The question is at which biaxial strain in the (100) plane the electronic permittivity of PbTiO3 (P4mm) reaches 5.94, within 0.02. Calculations with PBE in VASP 6.6.1 answer it. Runs are available only at -2.4, -1.2, 0, +1.2 and +2.4 %.

The search starts at 0 %. This gives 6.15. This is too high. One run does not show which way to go. So a second run is made at −1.2 %. It gives 6.25. A linear estimate from the last two runs puts the target near +2.5 %. The closest available setting is +2.4 %, which gives 5.95. This is within the tolerance. The search ends here.